# Target density for LiCoO2 (R-3m): scan of pressure

Sought: the pressure at which LiCoO2 (R-3m) has a density of 5.218 g/cm³, within 0.008 g/cm³. Calculations with PBEsol in Quantum ESPRESSO. Runs are possible only at 0, 1.5, 3 and 6 GPa.

The first run, at 0 GPa, gives 5.143 g/cm³.
The value so far is too low. Since pressure raises the density, the next setting is 3 GPa, which gives 5.234 g/cm³.
Since the target falls between the runs at 0 GPa and 3 GPa, 1.5 GPa is next. It gives 5.193 g/cm³.
Between 1.5 GPa and 3 GPa the result passes 5.218 g/cm³, but neither setting is close enough. Best available: 3 GPa, 5.234 g/cm³. Estimated crossing by linear interpolation: about 2.4 GPa.

Each run above, listed in sequence:

```
pressure (GPa)  density (g/cm³)
0                         5.143
3                         5.234
1.5                       5.193
```